We look for a basal-plane Drude plasma energy of 5.77 eV, within 0.10 eV, among 10 crystals that contain vanadium. The candidates are calculated one after the other with PBE, run in Quantum ESPRESSO. Earlier calculations give the Fermi velocity of each candidate. The table below lists these values.

```
candidate,structure,mean Fermi velocity (×10⁵ m/s)
TiVC2,P4/mmm,4.238
TaVN,P3m1,4.572
VB2,P6/mmm,4.836
NbVN2,P3m1,2.644
VWCN,R3m,4.462
V2AlCu,P3m1,2.298
VNi3,I4/mmm,2.627
TaVN2,P3m1,2.534
ZrVC2,P4/mmm,3.888
VWAsC,R3m,3.027
```

A trend from earlier results guides the choice. Among crystals that contain vanadium, those whose Fermi velocity is higher mostly have a basal-plane Drude plasma energy that is higher. The first candidate is ZrVC2, which gives 4.04 eV. The result falls short of the target. So we look for a higher Fermi velocity and take VB2, with 4.836 ×10⁵ m/s. Its result is 5.73 eV. The result lies within the tolerance, so we have found the crystal we wanted after two runs.